This section looks for a crystal among 11 crystals that contain indium whose shear modulus is 20.5 GPa, give or take 1.0 GPa. Candidates are calculated one by one with PBEsol in the unnamed plane-wave code.

From earlier calculations, we have the following values of formation energy for the candidates.

```json
[
  {"candidate": "Al2GaInSb4", "structure": "P3m1", "formation energy (eV/atom)": -0.0862},
  {"candidate": "AlGaInP3", "structure": "C222", "formation energy (eV/atom)": -0.3817},
  {"candidate": "YV2InO8", "structure": "I-4", "formation energy (eV/atom)": -2.5526},
  {"candidate": "AlIn3SbAsP2", "structure": "Pmm2", "formation energy (eV/atom)": -0.1946},
  {"candidate": "GaIn2Sb3", "structure": "Imm2", "formation energy (eV/atom)": -0.0815},
  {"candidate": "YAlInN3", "structure": "P3m1", "formation energy (eV/atom)": -0.8381},
  {"candidate": "La3InN", "structure": "Pm-3m", "formation energy (eV/atom)": -0.9261},
  {"candidate": "AlGaIn2As4", "structure": "Cm", "formation energy (eV/atom)": -0.2710},
  {"candidate": "In6SbAsP4", "structure": "C222", "formation energy (eV/atom)": -0.1597},
  {"candidate": "InNi4Ge3", "structure": "Im-3m", "formation energy (eV/atom)": -0.0836},
  {"candidate": "InAg2Au", "structure": "P-3m1", "formation energy (eV/atom)": 0.0138}
]
```

Earlier work on crystals that contain indium suggests a helpful rule for them: where the formation energy is higher, the shear modulus is mostly lower. This guides the choice.

Our first calculation, for AlIn3SbAsP2, yields 29.6 GPa. That is too high, so we turn to a crystal with a higher formation energy: InAg2Au, whose formation energy is 0.0138 eV/atom. It gives 19.9 GPa. That meets the target: InAg2Au gives 19.9 GPa, after two runs in total.